Strain along [110] under uniaxial stress required for a target minimum optical phonon frequency of PdBi2 (I4/mmm)

At which strain along [110] under uniaxial stress does the minimum optical phonon frequency of PdBi2 (I4/mmm) reach 41.4 cm⁻¹, within 0.5 cm⁻¹? Calculations with PBE+D3(BJ) in the unnamed code answer this. The choice of setting is restricted to -3.6, -2.4, -1.2 and 0 %.

Starting at 0 % gives 44.2 cm⁻¹. The first run used an extreme setting and gave a value that is too high, which leaves settings on one side only. The next is -1.2 %, giving 41.2 cm⁻¹. This meets the target within the tolerance, and no further runs are needed.